### Search over biaxial strain in the (001) plane for a target density of La3Ni2B2N3 (I4/mmm)

The target was a density of 6.986 g/cm³ for La3Ni2B2N3 (I4/mmm), with a tolerance of 0.020 g/cm³, and the setting to find was the biaxial strain in the (001) plane. All runs used r2SCAN in VASP 6.6.1. I was limited to runs at -2.4, -1.2, 0, +1.2 and +2.4 %, so no intermediate settings were tried.

The starting point was 0 %, and the run there gave 7.072 g/cm³. The result so far was too high, and stretching a crystal usually lowers its density. That pointed to +1.2 % as the next setting, which gave 6.976 g/cm³. With that run inside the tolerance, the search was complete after two runs. Interpolating between the runs, exactly 6.986 g/cm³ would have been reached at about +1.08 %.